To find the pressure for which the lattice parameter a of Al4C3 (R-3m) equals 3.271 Å within 0.004 Å, we run a series of PBEsol calculations in VASP. Runs are only possible at the following settings: 0, 4, 8, 12 and 16 GPa.

Our first run is at 0 GPa and gives 3.339 Å.

So far the value is too high. Since pressure usually shortens the lattice parameters, the next run moves to the side that this points to, with 4 GPa, and gives 3.314 Å.

A straight line through the last two runs reaches the target at about 10.9 GPa. The nearest available setting is 12 GPa, which gives 3.270 Å.

Since this lies within the tolerance, no further runs are needed.

The following table brings together each of the runs described above, kept in their original order.

| pressure (GPa) | a (Å) |
|---|---|
| 0 | 3.339 |
| 4 | 3.314 |
| 12 | 3.270 |